The question here is at which biaxial strain in the (001) plane the minimum direct gap of TiSiO4 (C2) reaches 4.361 eV, within 0.010 eV. It is answered with MS2 calculations in VASP. The crystal structures used here had been relaxed beforehand with PBEsol. Calculations for this entry are available only at -1, 0, +1 and +2 %.

A first calculation at +2 % returns 4.142 eV. The opening run sat at the end of the available range and fell short of the target. Only one direction is left to try, so +1 % follows, with a result of 4.255 eV.

Taking a straight line through the previous two runs, the target falls at about +0.1 %, and the closest setting that can be used, 0 %, produces 4.356 eV. This meets the target of 4.361 eV within the tolerance, and the search is complete.